# Finding a target shear modulus among crystals of space group Pm-3m

This page records a search among 14 crystals of space group Pm-3m for a shear modulus of 67.7 GPa, within 3.0 GPa. Each candidate is calculated in turn with PET-OMat-S in UPET 0.3.1. For reference, mean nearest-neighbour distance is listed below for all candidates, taken from calculations made earlier.

```
candidate  mean nearest-neighbour distance (Å)
La3MnBr3                                  3.03
Sn4TeS3                                   3.01
YRh3B                                     2.27
YAg3B                                     2.43
Ca3GeAs                                   2.98
GaFe3C                                    2.02
TiCo3C                                    2.03
MnNi2Sb                                   2.56
LiCo3C                                    2.01
Ni3PdSi8                                  2.38
Bi                                        3.28
Sc3GaC                                    2.43
ZnIn3Se3S                                 2.87
HfCo3C                                    2.07
```

Previous calculations on crystals of space group Pm-3m mostly show a lower shear modulus for those with a larger mean nearest-neighbour distance. The search was guided accordingly.

1. For YAg3B, the first candidate, a shear modulus of 31.1 GPa is calculated.
2. With the result below the target, LiCo3C is calculated next, as its mean nearest-neighbour distance of 2.01 Å is smaller. This yields 83.4 GPa.
3. Fitting a straight line to the last two results gives a mean nearest-neighbour distance of about 2.14 Å. So HfCo3C is next, at 2.07 Å. Its result is 61.5 GPa.
4. The value lies below the target, and a candidate with a smaller mean nearest-neighbour distance is taken: GaFe3C (2.02 Å), which gives 116.8 GPa.
5. The result is above the target. TiCo3C, whose mean nearest-neighbour distance is larger (2.03 Å), is calculated next, and 66.2 GPa is obtained.

This crystal matches the target of 67.7 GPa within the tolerance and is taken as the result of the search.